# Finding the pressure that sets the change in volume per atom of AlGa6InSb8 (F-43m)

We seek the pressure that brings the change in volume per atom of AlGa6InSb8 (F-43m) to −2.077 %. The tolerance is 0.100 %. Calculations use PBE in VASP. Calculations are available only at 0.5, 1, 1.5 and 2 GPa.

Run one uses 0.5 GPa and gives −1.098 %. The search began at an end of the available settings. That result exceeds the target. The next candidate is 1 GPa, on the only side left. It yields −2.135 %. This value is close enough to −2.077 %. The search is complete after two runs. Interpolated, the setting for exactly −2.077 % is about 0.972 GPa.